A prescribed uniaxial stress for Si2GeSnO8 (C2) and the strain along [100] under uniaxial stress required to reach it

The aim is to find the strain along [100] under uniaxial stress that brings the uniaxial stress of Si2GeSnO8 (C2) to -0.198 GPa, within 0.040 GPa. This is done by a sequence of calculations with PBEsol in VASP 6.6.1. The settings open to calculation are restricted to -1.6, -0.8, +0.8 and +1.6 %.

The search is begun at +0.8 %, where 0.223 GPa is obtained. The value obtained so far is too high. Since more stretching needs more tensile stress, the next run is made at -1.6 %, which gives -0.414 GPa. If the last two runs are joined by a straight line, the target is reached at about -0.79 %. The nearest setting that can be used is -0.8 %, where the value is -0.214 GPa. The tolerance is thereby met, and no further runs are needed.